Target: a density of 9.550 g/cm³ for HfTiCN (P4/mmm), within 0.009 g/cm³. Setting: strain along [001] under uniaxial stress. Method: r2SCAN in the unnamed code. Calculations are available only at -1.6, -0.8, 0, +0.8 and +1.6 %.

At -0.8 %, the result is 9.508 g/cm³. The value so far is too low. Since stretching a crystal usually lowers its density, the next run uses -1.6 %. It gives 9.555 g/cm³. It matches the target of 9.550 g/cm³ within the tolerance. No further runs are needed.